The objective is to find, among 9 crystals that contain aluminium, a crystal whose Young's modulus is 126.37 GPa within 2.00 GPa. Each candidate is calculated separately with SevenNet-l3i5 in SevenNet 0.13.0. The candidates and their volume per atom, as obtained in earlier calculations, are listed in the table below.

| candidate | volume per atom (Å³) |
|---|---|
| Ta5Al2C3 (R-3m) | 13.9 |
| Ta4AlTe8 (F-43m) | 27.5 |
| AlIn3Cu4O8 (C2/m) | 13.2 |
| MnAl2FeF10 (C2/m) | 12.5 |
| Al2GaInP4 (P3m1) | 22.1 |
| Al4AsP3 (Amm2) | 21.4 |
| Al3BP4 (P-43m) | 17.7 |
| AlGa2As3 (I-4m2) | 23.8 |
| Al8Ni5Cu2Ir (Cmmm) | 12.6 |

Earlier results for crystals that contain aluminium show that those with a larger volume per atom mostly have a lower Young's modulus. This guides the choice of the next candidate. For Ta5Al2C3, the first candidate, the calculated Young's modulus is 204.62 GPa. The result lies above the target, so AlGa2As3 is taken next because of its larger volume per atom of 23.8 Å³. It gives 76.34 GPa. The linear estimate based on the last two results corresponds to a volume per atom of approximately 19.9 Å³. The next candidate is therefore Al4AsP3, with 21.4 Å³, which gives 99.77 GPa. A straight line through the last two results puts the target at a volume per atom of about 18.7 Å³. Of the remaining candidates, Al3BP4 comes nearest (17.7 Å³), and it gives 125.97 GPa. This is the crystal in question, and no further candidates are examined.